## Finding the biaxial strain in the (0001) plane at which B2SbAs (P3m1) reaches a target minimum direct gap

The aim is to find the biaxial strain in the (0001) plane at which B2SbAs (P3m1) has a minimum direct gap of 1.32 eV, within 0.02 eV. Each run is a PBE calculation in GPAW 26.7.0. The choice of setting is restricted to -2.4, -1.6, -0.8 and 0 %.

The search begins at 0 %, which gives 1.01 eV.

Because the first run sat at the edge of the range and its value was too low, the search can only move in one direction. −1.6 % is next and yields 1.32 eV.

−1.6 % is the answer, with a result of 1.32 eV.